**Picking one of the single layers by its effective hole mass**

The target is an effective hole mass of 0.26 mₑ, with a tolerance of 0.01 mₑ. There are 9 single layers to choose from. We calculate them one at a time, with LDA in SIESTA. The structures used here were not relaxed with the same method. They were relaxed beforehand with PBE+D3(BJ). Here is a table of the minimum direct gap for all candidates. The values come from earlier calculations.

```
candidate      minimum direct gap (eV)
InTe                               1.6
Sb2Te2Se                           0.9
Sc2BiSbTe2Se4                      1.4
Bi2S2O                             0.9
In4TeSeS2                          1.3
GeSn3Se7S                          0.5
GeP                                1.7
Bi2Te3                             1.3
WMoSe4                             1.6
```

Earlier work on single layers gives us a hint. If the minimum direct gap is larger, the effective hole mass is mostly larger as well. We follow this hint when choosing. Let us begin with Sc2BiSbTe2Se4. Its effective hole mass is 0.39 mₑ. The value lies above the target. The next candidate should have a smaller minimum direct gap. In4TeSeS2 has 1.3 eV, and it gives 0.26 mₑ. This crystal is the one we wanted. The search ends after two runs.